# Finding the biaxial strain in the (11-20) plane that gives AlGa3In2N6 (P3m1) a wanted mean nearest-neighbour distance

Using PET-MAD-S 1.6 in UPET 0.3.1, we calculate the mean nearest-neighbour distance of AlGa3In2N6 (P3m1) at several values of the biaxial strain in the (11-20) plane until it reaches 1.9776 Å, within 0.0020 Å. Here the available settings are -1.6, -0.8, 0, +0.8 and +1.6 %, and results exist for no others.

A first calculation at 0 % yields 1.9611 Å. The result up to now is too low. It is known that stretching a crystal usually moves its atoms apart, so the setting should be changed in that sense, and we therefore try +1.6 %, obtaining 1.9768 Å. This is within the tolerance, so the search ends here after two runs.